Finding the biaxial strain in the (110) plane that gives Sr3ZrHf2O9 (P4/mmm) a chosen minimum direct gap

The target is a minimum direct gap of 3.582 eV for Sr3ZrHf2O9 (P4/mmm), within 0.009 eV, and the variable to adjust is the biaxial strain in the (110) plane. Each run was a calculation with LDA in SIESTA. The crystal structures had already been relaxed with r2SCAN before these calculations were done. In practice, runs were possible at the following settings and no others: -2.25, -1.5, -0.75 and 0 %.

I started at 0 %, which gives 3.642 eV. The first run used the setting at one end of the available range, and the value it gave was too high. This meant that only the settings on one side of it were left to try, so the next run used −1.5 %, which gave 3.565 eV.

The target is bracketed by the runs at −1.5 % and 0 %, and the run at −0.75 %, in between, gives 3.611 eV. No setting gave a result within the tolerance. The target of 3.582 eV lies between the results for −1.5 % and −0.75 %, which are neighbouring settings, but neither is close enough. The nearer of the two is −1.5 %, with 3.565 eV, and a straight line between the two results reaches the target at about −1.22 %.